Using PBEsol in VASP, I searched for the biaxial strain in the (100) plane at which TiFePbBiO6 (Imm2) has a density of 7.891 g/cm³, with a tolerance of 0.009 g/cm³. The calculations were limited to the settings -1.5, -1, -0.5 and 0 %. Any answer therefore refers to one of these values rather than to a point in between.

A first run was made at 0 %, and the result is 7.779 g/cm³. It is known that stretching a crystal usually lowers its density. As the result up to this point was too low, this pointed towards -1 %, which gave 7.894 g/cm³. The result at -1 %, 7.894 g/cm³, meets the target of 7.891 g/cm³, and the search was complete after two runs. Interpolation between the runs places exactly 7.891 g/cm³ at about -0.974 %.